Runs with r2SCAN+D3(BJ) in GPAW 26.7.0 are made on 10 crystals that contain chlorine, one candidate at a time, to find one with an effective electron mass of 0.72 mₑ to within 0.02 mₑ. These runs used structures relaxed previously with PBEsol.

Values of band gap already calculated for the candidates:

\begin{tabular}{lr}
\hline
candidate & band gap (eV) \\
\hline
K4Br3Cl (Pm-3m) & 5.287 \\
Cs2Ge2Br3Cl3 (Cm) & 0.968 \\
SrCl2 (fluorite) & 5.989 \\
K4BrCl3 (Pm-3m) & 5.649 \\
BaSrCl4 (P4/mmm) & 5.639 \\
Cu4I3Cl (P-43m) & 1.415 \\
KCl (rock salt) & 5.953 \\
CsKInAgCl6 (F-43m) & 1.422 \\
Cu4BrCl3 (P3m1) & 1.017 \\
K2BrCl (P4/mmm) & 5.440 \\
\hline
\end{tabular}

For crystals that contain chlorine, earlier data show a larger effective electron mass mostly accompanying a larger band gap. That trend informs which candidate comes next.

1. Starting with K4Br3Cl: 0.40 mₑ.
2. As the result is below the target, the next candidate should have a larger band gap. SrCl2, at 5.989 eV, comes out at 0.72 mₑ.

That matches the target of 0.72 mₑ. Search closed after two runs.